The question is which of 15 crystals that contain sulfur has a density of 9.6 g/cm³, within 0.2 g/cm³. I calculate the density with optB88-vdW in SIESTA, one candidate at a time. For each candidate, the mean atomic mass is already known. The table gives it.

| candidate | mean atomic mass (u) |
|---|---|
| Ti3ReSe3S5 (P3m1) | 61 |
| Mg4CdSe2S3 (R3m) | 46 |
| CaSO4 (Cmcm) | 23 |
| Bi2TeSeS (Pm) | 131 |
| Mg7Se3S4 (R3m) | 38 |
| ZnHgSeS (R3m) | 94 |
| MnBiS3 (C2/m) | 72 |
| MgS (wurtzite) | 28 |
| Ga3InSe2S2 (P3m1) | 68 |
| NbS2Cl2 (C2/m) | 46 |
| MoSeS (P3m1) | 69 |
| NaMn2InS4 (I-42m) | 47 |
| Li2HgSnSe3S (Cm) | 75 |
| Hg4As2S (P4/mmm) | 141 |
| As4SeS (P-3m1) | 68 |

Among crystals that contain sulfur, a higher mean atomic mass mostly goes with a higher density, according to earlier results. That guides which candidate I try. For Ga3InSe2S2, the first candidate, the density comes out at 4.4 g/cm³. The value is too low. Next is Bi2TeSeS, with a higher mean atomic mass of 131 u, and it gives 7.2 g/cm³. The result falls short, so a crystal with a higher mean atomic mass comes next. For Hg4As2S (141 u) I get 9.5 g/cm³. That is within the tolerance, so this is the crystal the search was for.